**How the biaxial strain in the (0001) plane sets the volume per atom of HgTe (P3_221)**

Using the unnamed code with r2SCAN, we search for the biaxial strain in the (0001) plane at which the volume per atom of HgTe (P3_221) equals 34.0 Å³ to within 0.1 Å³. The settings open to us are limited to -2, -1, 0, +1 and +2 %, so only these can be considered.

The first run, at 0 %, gives 33.0 Å³. We know that stretching a crystal usually gives it more volume. With the current value too low, this points to +1 % as the next setting, and the run there gives 33.5 Å³. A linear estimate from the last two runs points to about +2.0 %. The nearest setting we can use is +2 %, and it gives 34.0 Å³. This value is close enough to the target, so the search is finished.